**Which of the crystals of space group P1 has the wanted mean nearest-neighbour distance**

To find a crystal with a mean nearest-neighbour distance of 2.3836 Å, within 0.0300 Å, among 11 crystals of space group P1, we calculate the mean nearest-neighbour distance of the candidates one by one, with r2SCAN in the unnamed code. The mean atomic mass is already known for each candidate, as listed below.

```
candidate     mean atomic mass (u)
YAl6InO12                       28
InCuTeS                         85
YSc2Al2InN6                     36
GaInAg2TeSe3                    96
TaAlO4                          45
ScAlGa6O12                      34
TaNbS5                          62
In4Se5S                         89
ScGaSiGeO7                      30
Al8AgAu4Pt3                    106
Si3GeN4O2                       24
```

For crystals of space group P1, earlier results suggest that where the mean atomic mass is higher, the mean nearest-neighbour distance is mostly larger as well. That points us toward the next candidate.

1. The first candidate is ScGaSiGeO7, and its mean nearest-neighbour distance comes out as 1.7412 Å.
2. That is too low, so we turn to a crystal with a higher mean atomic mass: InCuTeS, whose mean atomic mass is 85 u. It gives 2.4279 Å.
3. We are above the target, so we move to a lower mean atomic mass and take TaNbS5 (62 u). The result is 2.3876 Å.

That matches the target of 2.3836 Å, so this crystal is the one sought.